**Selecting one of the crystals of space group P2/m by its band gap**

Goal: among 14 crystals of space group P2/m, find one with a band gap of 6.78 eV within 0.20 eV. The band gap is computed with PBE0@PBE in GPAW for one candidate after another. The crystal structures were relaxed beforehand with PBEsol. For each candidate I already have the mean atomic mass:

```
candidate,mean atomic mass (u)
LuYO3,62
BaSrNb4O12,44
OsAsP,99
Pb2SeS,131
NaSbTeSe,88
BaSrSb4O12,50
BaSrBi4O12,70
ZrSi3O8,25
BaSrAs4O12,40
GaInB2N4,33
Si3GeO8,24
BaSrP4O12,30
ZrGe3O8,36
LaYO3,55
```

Earlier results for crystals of space group P2/m show that those with a higher mean atomic mass mostly have a smaller band gap. This relation guides the choice among the candidates. Starting with BaSrBi4O12, I obtain a band gap of 3.49 eV. Since the result is below the target, I picked a crystal with a lower mean atomic mass: ZrSi3O8, at 25 u. It gives 4.00 eV. Below the target, so next comes Si3GeO8, whose mean atomic mass is lower at 24 u. It gives 6.67 eV. That is within tolerance of the target, so this is the crystal the search was for.